This section searches 11 films that contain tellurium for an electron affinity of 3.25 eV within 0.04 eV, calculating one candidate after another with PBE in GPAW 26.7.0. The geometries were taken from a prior relaxation with r2SCAN.

The table lists the band gap of each candidate as obtained in earlier calculations.

| candidate | crystal structure | film | band gap (eV) |
|---|---|---|---|
| Tl2CdGeTe4(100) | I-42m | 12.5 Å | 0.82 |
| SnPb2Te2Se(100) | Imm2 | 8.9 Å | 0.54 |
| MgTe(11-20) | wurtzite | 9.2 Å | 2.71 |
| HgCdTe2(11-20) | R3m | 7.0 Å | 1.11 |
| MgCd2Te2Se(010) | Cm | 6.7 Å | 1.84 |
| MgHgTeSe(11-20) | R3m | 4.4 Å | 2.22 |
| SnPbTeSe(100) | P4/nmm | 6.6 Å | 0.33 |
| ZnCdTeSe(11-20) | R3m | 8.6 Å | 1.50 |
| GeSnTe2(010) | Cm | 12.9 Å | 0.66 |
| ZnCd2Te3(100) | Imm2 | 6.7 Å | 1.65 |
| CdHgTeS(11-20) | P3m1 | 8.7 Å | 1.18 |

The choice is guided by earlier results for films that contain tellurium, in which a larger band gap was mostly accompanied by a smaller electron affinity.

Run 1: SnPbTeSe(100), 3.97 eV. Too high. Next: MgCd2Te2Se(010), with a larger band gap (1.84 eV). Result: 3.71 eV. The value is above the target, which calls for a larger band gap. MgTe(11-20), at 2.71 eV, gives 3.24 eV. This crystal is the one sought, and the search ends after three runs.